### Ga2TeSe (P-6m2): setting the lattice parameter a by means of share of Te replaced by S

This section describes a search for the share of Te replaced by S that brings the lattice parameter a of Ga2TeSe (P-6m2) to 3.747 Å, within 0.007 Å. All runs use PBE+D3(BJ) in GPAW. Calculations are available only at the following settings: 0, 33.3, 66.7, 83.3 and 100 %.

At 83.3 %, the starting point, the calculation returns 3.731 Å. Being below the target, this result calls for a second run to show the direction of change. At 33.3 %, the value is 3.847 Å. As the values at 33.3 % and 83.3 % lie on either side of the target, 66.7 % is taken as the next setting, with the result 3.766 Å. Since 66.7 % and 83.3 % are neighbours and their results fall on either side of 3.747 Å without meeting the tolerance, no further setting remains to be tried. Of the two, 83.3 % comes closest, with 3.731 Å. Interpolating linearly gives an estimate of about 76 %.